For GaS (single layer), which share of S replaced by Te gives a band gap of 2.711 eV? Within 0.080 eV is close enough. Calculations with GLLB-SC in GPAW will tell. The structures were relaxed beforehand with PBE. Bear in mind that the runs are limited to 0, 16.7, 66.7, 83.3 and 100 %.

Run one, at 0 %, returns 3.775 eV. Starting at an extreme setting gave a value that was too high. Only one direction is now open. The next run uses 66.7 % and returns 2.714 eV. The result falls within the tolerance. No further runs are needed.